Finding the thickness of a film with (010) faces that gives TiGa6W (C2/m) the wanted work function

For TiGa6W (C2/m), the thickness of a film with (010) faces is varied until the work function is 4.008 eV within 0.020 eV. Each run is a PBE calculation in GPAW 26.7.0. Possible settings: 3.8, 5.7, 7.6 and 9.5 Å only.

At 9.5 Å the result is 4.367 eV. Since the first run was at the end of the range and already came out too high, the search can move in one direction only. 5.7 Å gives 4.314 eV.

Not far enough yet. The next run, further along at 3.8 Å, gives 4.004 eV. Target reached within the tolerance after three runs, so no further runs are needed.